Dependence of the density of Ge5SnN8 (Pm) on biaxial strain in the (001) plane

This section finds the biaxial strain in the (001) plane giving Ge5SnN8 (Pm) a density of 5.606 g/cm³, within 0.010 g/cm³, using PBEsol calculations in VASP. The data set contains runs at -3.6, -2.4, -1.2 and 0 % and at no other settings.

The first run, at -1.2 %, gives 5.507 g/cm³. -2.4 % is chosen next. The value so far is too low, and stretching a crystal usually lowers its density. The run with -2.4 % gives 5.600 g/cm³. With 5.600 g/cm³ at -2.4 %, the target of 5.606 g/cm³ is met after two runs.